### Tuning the minimum direct gap of HfSe2 (CdI2 type) by number of layers

The question is at which number of layers the minimum direct gap of HfSe2 (CdI2 type) equals 2.25 eV, to within 0.01 eV. It is answered by GLLB-SC calculations carried out in GPAW. Prior to these calculations, all structures were relaxed with PBE+D3(BJ). Runs are available only at the following settings: 1, 2, 3 and 4 layers.

At 3 layers, the calculated value is 2.11 eV.

Since the value falls short of the target and a single point gives no slope, a run at 2 layers follows. Result: 2.15 eV.

The change was in the right direction but too small. Continuing to 1 layer gives 2.25 eV.

At 1 layer, with 2.25 eV, the condition is fulfilled, and the search ends after three runs.